To identify which of 11 point defects in crystals that contain germanium reaches a maximum gap near the Fermi level of 1.66 eV within 0.06 eV, the maximum gap near the Fermi level is calculated candidate by candidate with PBEsol as implemented in GPAW 26.7.0. As a starting point, the distance to the site's neighbours of each candidate, as determined in earlier calculations, is shown below.

```
candidate	crystal structure	defect	mean distance to neighbours (Å)
Si7Ge	Cm	Co-doped, cell of 32 atoms	2.20
Si5Ge3	Pm	5% As	2.47
TiGeO3	–	Bi-doped, sheet, cell of 30 atoms	2.09
SiGe3O8	C2/m	Bi-doped, cell of 36 atoms	2.13
SiGe3	Cm	Al-doped, cell of 36 atoms	2.45
Si6GeC5	R3	As-doped, cell of 48 atoms	2.26
Ge4P2BrCl	–	Se-doped, sheet, cell of 32 atoms	2.46
Si3GeO8	Cmmm	F-doped, cell of 24 atoms	2.00
Zn4SiGeO8	P3m1	F-doped, cell of 28 atoms	1.67
SiGe5N8	F-43m	S-doped, cell of 28 atoms	2.30
GeSe2	Fdd2	Sb-doped, cell of 36 atoms	2.71
```

In earlier results for point defects in crystals that contain germanium, crystals with a larger distance to the site's neighbours were mostly found to have a smaller maximum gap near the Fermi level, and this was taken into account in choosing the next candidate. Calculation of Al-doped SiGe3 as the first candidate yields 0.31 eV. This result is too low, so a crystal with a smaller distance to the site's neighbours is taken next: F-doped Si3GeO8, with a distance to the site's neighbours of 2.00 Å. It gives 2.67 eV. From a straight line through the last two points, the target is expected near a distance to the site's neighbours of 2.19 Å. Among those remaining, Co-doped Si7Ge (2.20 Å) is nearest, and its calculation gives 0.23 eV. The last two results, joined by a straight line, indicate a distance to the site's neighbours of approximately 2.08 Å. The candidate closest to this, Bi-doped TiGeO3 (2.09 Å), gives 1.64 eV. This crystal meets the target within the tolerance and is thus the one being looked for.